# Which of the crystals that contain tin has the wanted minimum direct gap

Target minimum direct gap: 0.9 eV, within 0.1 eV. Candidates: 16 crystals that contain tin. Calculated one by one, PBE0@PBE, GPAW. Geometry came from an earlier relaxation with rev-vdW-DF2, not with the method used here.

Known mean atomic mass for each candidate:

| candidate | mean atomic mass (u) |
|---|---|
| SiSnC2 (P-6m2) | 43 |
| CdSnO2 (P4mm) | 66 |
| Mg2CdSnO4 (P4mm) | 43 |
| GeSn3O4 (P2_1) | 62 |
| Sn5PbO6 (P4mm) | 75 |
| Ge2Sn2TeSe3 (Pm) | 93 |
| Ge2Sn2TeSeS2 (Pm) | 82 |
| ZnSnTe2 (R3m) | 110 |
| GeSnTeSe (Pm) | 99 |
| GeSnSeS (Pm) | 76 |
| ZrSnF6 (P2/c) | 40 |
| Sn3Pb5TeSe7 (Pm) | 130 |
| Ge3SnSe3S (Pm) | 76 |
| MgSnO2 (P4mm) | 44 |
| MgSnS2 (P-6m2) | 52 |
| Ge3SnTe2Se2 (Pm) | 94 |

We pick using a trend seen before in crystals that contain tin. Those with a higher mean atomic mass mostly have a smaller minimum direct gap. The trend is not assumed beyond crystals that contain tin.

Run 1 is GeSn3O4. Its minimum direct gap comes out at 2.9 eV. Too high. Next comes GeSnTeSe, whose mean atomic mass is higher at 99 u. Its result is 1.6 eV. Linear estimate for mean atomic mass: 119 u. ZnSnTe2 is closest among those left, with 110 u. Value 0.9 eV. This crystal is the one we wanted. Search done after three runs.